Finding the pressure that gives MgZn3O4 (Pm) a chosen mean nearest-neighbour distance

The task is to find the pressure at which the mean nearest-neighbour distance of MgZn3O4 (Pm) reaches 1.971 Å, within 0.002 Å. Calculations with PBE in Quantum ESPRESSO 7.5 answer it. Only 0, 2, 4, 6 and 8 GPa can be used. Other settings are not available for runs.

The opening run uses 0 GPa. It yields 1.993 Å. The value so far is too high. It is known that pressure usually brings the atoms closer together. The next setting is therefore 4 GPa. It gives 1.972 Å. That is close enough to 1.971 Å. No further runs are needed.